The aim is to find the pressure at which Li2Te (antifluorite) attains a band gap of 2.705 eV (tolerance 0.010 eV). Calculations with r2SCAN in the unnamed plane-wave code are used to answer this. The runs were restricted to 0, 2, 4 and 6 GPa, and no other settings can be evaluated.

The run at 0 GPa returns 2.944 eV. An extreme setting was used for the first run, and the resulting value exceeded the target. The remaining settings all lie on one side of it. Of these, 4 GPa came next and gave 2.784 eV. A linear estimate from the last two results places the target near 6.0 GPa. At 6 GPa, the closest setting available, the value is 2.711 eV. With this result inside the tolerance, the search stops.